We search 12 crystals of space group Pmmm for a crystal whose volume per atom is 11.55 Å³ to within 0.10 Å³. Each candidate is calculated separately with PBE, using CP2K 2026.2. The mean atomic mass of each candidate is already known and is listed below.

| candidate | mean atomic mass (u) |
|---|---|
| TiTaSiGe | 82.4 |
| HfTiSiGe | 81.8 |
| BaZrHfPbO6 | 71.0 |
| Zr2NbVSi4 | 54.8 |
| TaNbMo2 | 116.4 |
| ZrTi2WO8 | 41.6 |
| Cd3TeC | 95.4 |
| ZrTiSiGe | 60.0 |
| CoPd3Si8 | 50.2 |
| Zr2TaWSi4 | 82.4 |
| Zr2TaVSi4 | 65.8 |
| ZrHf2MoSi4 | 82.1 |

Earlier results for crystals of space group Pmmm show that those with a higher mean atomic mass mostly have a larger volume per atom, and we use this to guide the choice. We start with Zr2NbVSi4, which gives 16.38 Å³. The value is too high. ZrTi2WO8, whose mean atomic mass is lower at 41.6 u, comes next and gives 11.58 Å³. This crystal meets the target within the tolerance, and no further candidates need to be checked.